The search concerned Ni2SiGe (P2_1/m): at which biaxial strain in the (001) plane would its volume per atom be 12.555 Å³, within 0.020 Å³? It was carried out with PET-OMAD-S in UPET 0.3.1. Calculations could be performed at -2, -1, 0, +1 and +2 %, and at these settings alone.

At 0 %, the first calculation yielded 12.472 Å³. The value obtained so far was too low. Since stretching a crystal usually gives it more volume, the next run used +2 %, which gave 12.654 Å³. A straight line through the last two runs reached the target at about +0.9 %. The nearest available setting was +1 %, which gave 12.563 Å³. Since the value was within the tolerance, the search concluded, having required three runs in all.